### Locating a target change in volume per atom within a set of point defects in crystals that contain molybdenum

The aim was to identify, among 10 point defects in crystals that contain molybdenum, a crystal whose change in volume per atom is 2.6 % to within 0.1 %, with each candidate calculated in turn by r2SCAN+D3(BJ)-ATM in the unnamed plane-wave code. The distance to the site's neighbours of each candidate is known from earlier calculations and is listed in the following table.

```
candidate  crystal structure                                                             defect  mean distance to neighbours (Å)
Mo2Te3Se                P3m1                                         Bi-doped, cell of 24 atoms                            2.818
WMo3S8                  Pmm2                                         Sb-doped, cell of 24 atoms                            2.774
MoSeS                    R3m  P-doped, −3% biaxial strain in the (0001) plane, cell of 36 atoms                            2.385
TaWMoS6                 P3m1                                          N-doped, cell of 36 atoms                            2.009
WMoN2                   P3m1                                          C-doped, cell of 32 atoms                            2.160
TaMoTeS3                P3m1                                         In-doped, cell of 24 atoms                            2.597
Ta3Mo3N4                P4mm                                                               5% O                            2.246
Mo4Se3S5                P3m1                                         Bi-doped, cell of 36 atoms                            2.884
CaMoO4                I4_1/a                                         Ta-doped, cell of 48 atoms                            1.864
W6MoN7                 P-6m2                                                           14.3% Cl                            2.687
```

Since earlier results for point defects in crystals that contain molybdenum show that a larger distance to the site's neighbours mostly goes with a larger change in volume per atom, the candidates are chosen with this in mind.

1. Calculated first, Sb-doped WMo3S8 has a change in volume per atom of 2.9 %.
2. With the result above the target, we turned to W6MoN7 with 14.3% Cl, whose distance to the site's neighbours of 2.687 Å is smaller, and found 9.2 %.
3. The value for W6MoN7 with 14.3% Cl departs further from the target, against the expected trend, so the distance to the site's neighbours is evidently not the only factor. As the result is too high, Ta-doped CaMoO4 was taken next because of its smaller distance to the site's neighbours, 1.864 Å, and it gives 0.0 %.
4. On a linear estimate, the target should be met at a distance to the site's neighbours near 2.097 Å. C-doped WMoN2, with a distance to the site's neighbours of 2.160 Å, is the nearest of the remaining crystals and gives 0.2 %.
5. With the result below the target, we turned to In-doped TaMoTeS3, whose distance to the site's neighbours of 2.597 Å is larger, and found 2.6 %.

Since this lies within the tolerance, this crystal is the one that was looked for, and five runs were needed in all.